### Solution: choosing the pressure that gives GePbO2 (Cm) its wanted minimum direct gap

For GePbO2 (Cm), find the pressure at which the minimum direct gap comes to 1.339 eV within 0.020 eV. Each run is a calculation with rev-vdW-DF2 in VASP. At settings other than 0, 2, 4 and 8 GPa, no runs are possible.

The first run, at 0 GPa, gives 1.615 eV. Result of the first run: too high, at an extreme setting. That leaves the settings on one side only. Next: 2 GPa, which gives 1.458 eV. A straight line through the last two runs reaches the target at about 3.5 GPa. The nearest available setting is 4 GPa, which gives 1.336 eV. That result is close enough to the target of 1.339 eV, and the search stops after three runs.